Which biaxial strain in the (001) plane gives ScAl2GaN4 (P-42m) the required volume per atom

We search for the biaxial strain in the (001) plane that brings the volume per atom of ScAl2GaN4 (P-42m) to 11.97 Å³ within 0.02 Å³, using MACE-MPA-0 in MACE. The setup permits calculations at 0, +1.2, +2.4 and +3.6 % and at no other settings.

At 0 %, the first run yields 11.84 Å³. The current result is too low, and stretching a crystal usually gives it more volume. The search therefore tries +1.2 % next and obtains 11.97 Å³. This lies within the tolerance around the target of 11.97 Å³, so the search stops after two runs.